## Determination of the share of Hf replaced by Nb giving a set density for HfC (rock salt)

The share of Hf replaced by Nb is sought at which the density of HfC (rock salt) comes to 9.35 g/cm³, within 0.20 g/cm³. The density is calculated with PBEsol in Quantum ESPRESSO. The admissible settings are 0, 25, 50, 75 and 100 %, and no others.

First result, at 0 %, is 12.92 g/cm³. Since the first run already sat at an end of the range and came out too high, every remaining candidate lies on one side of it. Next: 25 %. Result: 11.81 g/cm³. The last two runs, joined by a straight line, put the target near 80 %. Run at 75 %, the closest available: 9.31 g/cm³. The target is 9.35 g/cm³, and this result is within the tolerance. Total: three runs.